We search 9 crystals that contain magnesium for one with a Grüneisen parameter of 1.781, within 0.030, and calculate the Grüneisen parameter with LDA in VASP 6.6.1 for one candidate at a time.

The candidates and their Debye temperatures, known from earlier calculations, appear in the table.

```
candidate     structure  elastic Debye temperature (K)
MgRh          CsCl type                          413.2
LiMgN      half-Heusler                          924.1
MgAg          CsCl type                          297.7
Mg8Si3Ge          Pm-3m                          527.2
MgB2             P6/mmm                         1078.0
MgPtSb     half-Heusler                          250.0
MgO         zinc blende                          598.9
MgTl          CsCl type                          101.1
Mg8SiGe3          Pm-3m                          467.8
```

The choice follows a trend from earlier results for crystals that contain magnesium: where the Debye temperature is higher, the Grüneisen parameter is mostly smaller. The search begins with Mg8Si3Ge. Its Grüneisen parameter is 1.356. We are below the target and move to a lower Debye temperature: MgPtSb, at 250.0 K, yields 1.805. This crystal is the one the search looks for, so it ends here.